Worked example: which thickness of a film with (001) faces yields the wanted mean nearest-neighbour distance for IrO2 (Pa-3)

The mean nearest-neighbour distance of IrO2 (Pa-3) depends on the thickness of a film with (001) faces. We look for the thickness of a film with (001) faces at which it equals 1.9325 Å, within 0.0030 Å. All runs use PBEsol in the unnamed plane-wave code. Only the settings 4.9, 7.3, 9.7 and 12.2 Å are available for the calculations.

The first run is at 12.2 Å. It gives 1.9543 Å. The first setting lies at the end of the range. Its value is too high. So the search continues on the one side that is left, with 9.7 Å. This gives 1.9457 Å. We keep going in the same direction, to 7.3 Å. The value there is 1.9340 Å. The tolerance is met. The search took three runs.